**Finding the thickness of a film with (110) faces at which SnSeS (Imma) reaches the wanted mean nearest-neighbour distance**

We want to know at which thickness of a film with (110) faces the mean nearest-neighbour distance of SnSeS (Imma) comes to 2.492 Å, give or take 0.005 Å. The calculations were done with PET-MAD-S 1.6 in UPET. Keep in mind that we can run it at 5.3, 8, 10.6 and 13.3 Å, and at no other setting.

Starting at 13.3 Å, the result was 2.582 Å. Next comes 8 Å, with a result of 2.561 Å. The reason for this choice is that the first run, at an end of the available settings, gave a value that was too high, which leaves only one side open.

The direction was right, but the step was too small. The next run, at 5.3 Å, gave 2.490 Å. This result is close enough to 2.492 Å, so no further runs are needed. The search took three runs in total.